### Finding the right thickness of a film with (100) faces for a chosen electron affinity in SiO2 (rutile)

The goal is an electron affinity of 4.31 eV for SiO2 (rutile), give or take 0.01 eV. The question is what thickness of a film with (100) faces gets there. We use RPBE calculations in SIESTA to find out. Runs were possible at a fixed set of settings only. These were 4.2, 6.3, 8.4 and 10.5 Å.

The search begins at 10.5 Å, with a result of 4.11 eV. With 8.4 Å, the value is 4.15 eV. This setting comes next because the first run, at one end of the range, gave a value that was too low. Only one side was left to try.

This is closer, but not there yet. We push on to 6.3 Å and get 4.23 eV. The change helped but fell short. A run further along, at 4.2 Å, gives 4.31 eV. This is close enough to the target of 4.31 eV. The search stops after four runs.